We're looking among 14 crystals that contain tellurium for one with a bulk modulus of 51 GPa, to within 1 GPa. We work through them one by one, using Stillinger-Weber in LAMMPS.

Here is the mean nearest-neighbour distance of each candidate, from earlier calculations:

```json
[
  {"candidate": "Cd2Hg2Te3Se", "structure": "R3m", "mean nearest-neighbour distance (Å)": 2.73},
  {"candidate": "Zn3Te2Se", "structure": "I-4m2", "mean nearest-neighbour distance (Å)": 2.56},
  {"candidate": "Hg4TeSeS2", "structure": "Pmm2", "mean nearest-neighbour distance (Å)": 2.59},
  {"candidate": "Zn2Cd2Te3Se", "structure": "Fmm2", "mean nearest-neighbour distance (Å)": 2.59},
  {"candidate": "Hg5TeSe4", "structure": "Imm2", "mean nearest-neighbour distance (Å)": 2.65},
  {"candidate": "CdHgTeS", "structure": "Pmm2", "mean nearest-neighbour distance (Å)": 2.61},
  {"candidate": "Zn2CdHgTe4", "structure": "Cm", "mean nearest-neighbour distance (Å)": 2.68},
  {"candidate": "Zn2Cd2TeSe3", "structure": "Cm", "mean nearest-neighbour distance (Å)": 2.54},
  {"candidate": "ZnHg8Te6S3", "structure": "P31m", "mean nearest-neighbour distance (Å)": 2.63},
  {"candidate": "HgTe", "structure": "P6_422", "mean nearest-neighbour distance (Å)": 2.87},
  {"candidate": "Cd2HgTe2Se", "structure": "P3m1", "mean nearest-neighbour distance (Å)": 2.71},
  {"candidate": "Zn4HgTeSe4", "structure": "Imm2", "mean nearest-neighbour distance (Å)": 2.50},
  {"candidate": "Zn3Hg3Te4Se2", "structure": "Cm", "mean nearest-neighbour distance (Å)": 2.58},
  {"candidate": "Cd3Hg3Te5Se", "structure": "Cm", "mean nearest-neighbour distance (Å)": 2.75}
]
```

Here's a helpful pattern: among crystals that contain tellurium, the mean nearest-neighbour distance and the bulk modulus tend to move in opposite directions. A larger mean nearest-neighbour distance mostly means a lower bulk modulus. The first candidate is Zn2Cd2Te3Se, which gives 53 GPa. Since the result is above the target, we pick CdHgTeS with its larger mean nearest-neighbour distance of 2.61 Å. That gives 50 GPa. So this is the crystal we were looking for.